The aim of this part of the work was to locate the strain along [010] under uniaxial stress for which the volume per atom of Nb2MoO8 (Cmm2) equals 13.721 Å³ within a tolerance of 0.008 Å³. The calculations were carried out with HSE06 in VASP 6.6.1. Since runs are possible only at -3.6, -2.4, -1.2 and 0 %, the answer is restricted to these values.

An initial calculation at 0 % yields 13.836 Å³. It is known that stretching a crystal usually gives it more volume. As the current result was too high, this pointed to -1.2 % as the next setting, and the run there gave 13.773 Å³. Drawing a straight line through the last two points suggests that the target is reached at roughly -2.2 %. At the nearest available setting, -2.4 %, the calculation yields 13.716 Å³. This value lies within the tolerance, so the search was complete after three runs.